Which of 8 crystals of the WC type has a minimum optical phonon frequency of 83.44 cm⁻¹, within 10.00 cm⁻¹? Calculations with PBE in GPAW 26.7.0 answer this, one candidate at a time.

The table below gives the mean nearest-neighbour distance of every candidate, taken from earlier calculations.

```
candidate  mean nearest-neighbour distance (Å)
AlCu                                      2.60
TaP                                       2.54
IrRu                                      2.69
TaN                                       2.24
YZr                                       3.33
CoAg                                      2.71
TaAs                                      2.63
LiPd                                      2.64
```

Earlier results for crystals of the WC type show that those with a larger mean nearest-neighbour distance mostly have a lower minimum optical phonon frequency. This guides the choice among the candidates.

The search starts with AlCu, and the result is 171.39 cm⁻¹. Being too high, this points towards a larger mean nearest-neighbour distance. The candidate CoAg, with a mean nearest-neighbour distance of 2.71 Å, gives 89.18 cm⁻¹. With this value inside the tolerance, the crystal in question has been found.